## Finding a crystal with a target shear modulus among crystals of space group Pm that contain nitrogen

To find which of 10 crystals of space group Pm that contain nitrogen has a shear modulus of 132 GPa, within 2 GPa, we run PET-MAD-S 1.6 calculations in UPET on one candidate at a time.

We start from the volume per atom values of the candidates, which come from earlier calculations:

```
candidate,volume per atom (Å³)
YScAl2N4,13.31
ScAl2GaN4,11.62
AlGa3In4SbN7,14.78
ScAlGa2N4,11.85
Si5PbN8,11.41
Al2Ga2PN3,12.79
Al5Ga2InAs6N2,19.63
AlGa5As3P2N,19.82
GaIn3N4,14.42
Sc6AlIn3N10,11.37
```

Earlier results for crystals of space group Pm that contain nitrogen show that those with a larger volume per atom mostly have a lower shear modulus. We use this to guide the choice. Starting with Al2Ga2PN3, we get a shear modulus of 87 GPa. Too low. We pick a crystal with a smaller volume per atom, Sc6AlIn3N10 (11.37 Å³), and get 131 GPa. That matches 132 GPa closely enough, and we have found our crystal.